## Screening crystals that contain tin for a set maximum zone-centre phonon frequency without LO shift

Which of 16 crystals that contain tin has a maximum zone-centre phonon frequency without LO shift of 855 cm⁻¹, within 30 cm⁻¹? We calculate the maximum zone-centre phonon frequency without LO shift of one candidate at a time with SevenNet-l3i5 in SevenNet.

The search can draw on the mean atomic mass, known for all candidates and listed below.

| candidate | structure | mean atomic mass (u) |
|---|---|---|
| CsInSn2O6 | P4/mmm | 58.11 |
| Si5Sn7 | P3m1 | 80.95 |
| Ni2CuSn3 | R-3c | 89.51 |
| Cu2AuSn | F-43m | 110.69 |
| Cu6AuSn | P4/mmm | 87.12 |
| TiSi2SnC2 | P3m1 | 41.13 |
| Hf2SnPb3O9 | P4/mmm | 82.75 |
| LaNbSn2O6 | Fm-3m | 56.52 |
| Ba2SrSn3O9 | P-3m1 | 57.49 |
| Zr5AuSn3 | P6_3/mcm | 112.14 |
| TiSnN2 | R-3m | 48.65 |
| ZrSiSnO6 | P2 | 37.11 |
| InCuSnO4 | Pmc2_1 | 51.58 |
| ZnSnO3 | C2/m | 46.42 |
| RbSnF3 | cubic perovskite | 52.23 |
| Ba2TiSnO6 | Pmm2 | 53.72 |

For crystals that contain tin, earlier results link the two properties in opposite directions: where the mean atomic mass is higher, the maximum zone-centre phonon frequency without LO shift is mostly lower. That pattern steers the search. The first candidate is InCuSnO4, and its maximum zone-centre phonon frequency without LO shift comes out at 604 cm⁻¹. That is too low, so we pick a crystal with a lower mean atomic mass: ZrSiSnO6, with 37.11 u. It gives 1003 cm⁻¹. A straight line through the last two results puts the target at a mean atomic mass of about 42.48 u. Of the remaining candidates, TiSi2SnC2 comes nearest with 41.13 u, and it gives 876 cm⁻¹. With that, the search finds its crystal and ends.